Using LDA in SIESTA, the maximum zone-centre phonon frequency without LO shift is calculated for one candidate after another, in order to find which of 10 crystals of three elements reaches 856.73 cm⁻¹ within 20.00 cm⁻¹.

The table below lists the volume per atom of each candidate, as obtained in earlier calculations.

| candidate | volume per atom (Å³) |
|---|---|
| ReSeS (P-3m1) | 17.527 |
| Li2InPb (Heusler) | 19.372 |
| SrTiO3 (I4/mcm) | 11.505 |
| Zn3CdCl8 (R-3m) | 20.774 |
| Sb2Te2Se (R3m) | 29.602 |
| In4As3P (P-43m) | 27.151 |
| SrAgO2 (P4/mmm) | 14.143 |
| HfTiS4 (P-3m1) | 19.020 |
| Cd3Br4F2 (I4/mmm) | 28.256 |
| ZnPbTe2 (P-4m2) | 35.901 |

Among crystals of three elements, the maximum zone-centre phonon frequency without LO shift has in earlier results mostly fallen as the volume per atom rises, and the search is guided accordingly.

The first candidate is Sb2Te2Se, whose maximum zone-centre phonon frequency without LO shift comes out as 180.41 cm⁻¹.

The value is too low. Taking SrTiO3 next, whose volume per atom is 11.505 Å³ and thus smaller, gives 854.56 cm⁻¹.

As this agrees with the target value of 856.73 cm⁻¹ within the tolerance, this crystal is the one sought.